The goal is the shear strain between [110] and [001] that brings the Fermi velocity of NiRuGe2 (P4/mmm) to 4.201 ×10⁵ m/s, with a tolerance of 0.004 ×10⁵ m/s. The runs use PBEsol in GPAW 26.7.0. The search is limited to the settings 0, +1.8, +3.6 and +5.4 %.

At 0 %, the first calculation yields 4.288 ×10⁵ m/s.

Because the first run already sits at an extreme setting and its value is too high, the search can only move in one direction. The next run takes +1.8 % and yields 4.272 ×10⁵ m/s.

The result moves toward the target but falls short, so we continue to +3.6 % and obtain 4.247 ×10⁵ m/s.

A straight line through the last two runs reaches the target at about +6.9 %. The nearest available setting is +5.4 %, which gives 4.203 ×10⁵ m/s.

The run at +5.4 % gives 4.203 ×10⁵ m/s, which meets the target of 4.201 ×10⁵ m/s. The search takes four runs.